For YSc2InN4 (Pmm2), the biaxial strain in the (001) plane is sought that gives an effective hole mass of 0.418 mₑ to within 0.004 mₑ. Each setting is evaluated with r2SCAN in VASP 6.6.1. Runs can be carried out at -2, -1, 0, +1 and +2 %, and at no other settings.

The first run, at -1 %, gives 0.464 mₑ. Because the value exceeds the target and one run gives no direction, the next calculation is made at +1 %, with the result 0.397 mₑ. From a straight line through the latest two points, the target is expected at about +0.4 %. The next run therefore uses 0 %, the closest available setting, and yields 0.418 mₑ. That value is acceptable, and the search is complete.

In order of execution, the runs are summarized in the table below.

| strain (%) | hole mass (mₑ) |
|---|---|
| -1 | 0.464 |
| 1 | 0.397 |
| 0 | 0.418 |